PET-OMat-S calculations with UPET locate the biaxial strain in the (100) plane giving TiTaN (P4/nmm) a mean nearest-neighbour distance of 2.2036 Å (tolerance 0.0020 Å). Calculations are available only at -1, -0.5, 0, +0.5 and +1 %.

We begin at +0.5 % and obtain 2.1938 Å.

The value is too low. Since stretching a crystal usually moves its atoms apart, the next setting is +1 %, which gives 2.2037 Å.

With this result within tolerance, the search for 2.2036 Å ends.